## Density of Bi4AsIO4 (C2/m) as a function of strain along [100] under uniaxial stress

Target: a density of 9.311 g/cm³ (within 0.006 g/cm³) for Bi4AsIO4 (C2/m). The strain along [100] under uniaxial stress is varied and each setting is calculated with PBEsol in Quantum ESPRESSO. The answer is limited to the computed settings, which are 0, +0.75, +1.5 and +2.25 %.

At +2.25 %, the starting point, the result is 9.231 g/cm³.

So far the value is too low. It is known that stretching a crystal usually lowers its density. Accordingly +0.75 % is tried next and yields 9.309 g/cm³.

This satisfies the tolerance. No more settings are tried.